**Matching a target maximum zone-centre phonon frequency without LO shift across crystals that contain oxygen**

Which of 12 crystals that contain oxygen reaches a maximum zone-centre phonon frequency without LO shift of 695 cm⁻¹, within 10 cm⁻¹? We answer this with PBEsol+D3(BJ) in SIESTA, calculating one candidate at a time. The following table lists the mean nearest-neighbour distance for each candidate, taken from earlier calculations.

| candidate | mean nearest-neighbour distance (Å) |
|---|---|
| Bi2SeO2 (I4/mmm) | 2.50 |
| LiGaO2 (P4/mmm) | 1.91 |
| LuAl3O6 (R3) | 1.90 |
| Ca2MgO3 (P-3m1) | 2.26 |
| ZnSnO3 (R32) | 2.03 |
| Mg3ZnO4 (Cmmm) | 2.09 |
| Ba2MgO3 (P-3m1) | 2.50 |
| Li4SO (P-43m) | 1.85 |
| Li2O (antifluorite) | 1.97 |
| BaCdC2O6 (R-3m) | 1.56 |
| GeSnO4 (Cmmm) | 1.94 |
| Au4SO (P-43m) | 2.06 |

This trend holds for crystals that contain oxygen in earlier results: as the mean nearest-neighbour distance gets larger, the maximum zone-centre phonon frequency without LO shift mostly gets lower. It guides which candidate comes next.

We start with Li4SO, whose maximum zone-centre phonon frequency without LO shift comes out as 764 cm⁻¹. The result exceeds the target. We pick LiGaO2, with a larger mean nearest-neighbour distance of 1.91 Å, and obtain 699 cm⁻¹. That matches the target of 695 cm⁻¹ within the tolerance, and the search ends after two runs.